The aim was to find the pressure for which the lattice parameter c of CdPtH6 (R-3) equals 11.8520 Å to within 0.0200 Å. To this end, PET-OMAD-S calculations were run with UPET. Only the settings 0, 1.5, 3 and 6 GPa can be used for the runs.

A first calculation was made at 0 GPa, yielding 11.9478 Å.
So far the result is too high. It is known that pressure usually shortens the lattice parameters. Accordingly, 3 GPa is chosen as the next setting, and 11.7349 Å is obtained.
Drawing a straight line through the last two points yields about 1.3 GPa for the target. The next run was therefore performed at 1.5 GPa, giving 11.8481 Å.
The tolerance is met, and the search is concluded with three runs in total.